### Tuning the band gap of MgO (rock salt) by thickness of a film with (001) faces

At what thickness of a film with (001) faces does the band gap of MgO (rock salt) equal 4.248 eV to within 0.010 eV? This is determined by r2SCAN calculations in VASP. Only the settings 4.2, 6.3, 8.4 and 10.5 Å can be computed.

The first run, at 4.2 Å, gives 4.009 eV. With 6.3 Å, the next run gives 4.155 eV. This setting was chosen because the first run, made at the outermost available setting, gave a value below the target, which leaves settings on one side only. Right direction, insufficient step. Next run at 8.4 Å: 4.250 eV. The tolerance is met, and no further runs are needed. The search took three runs.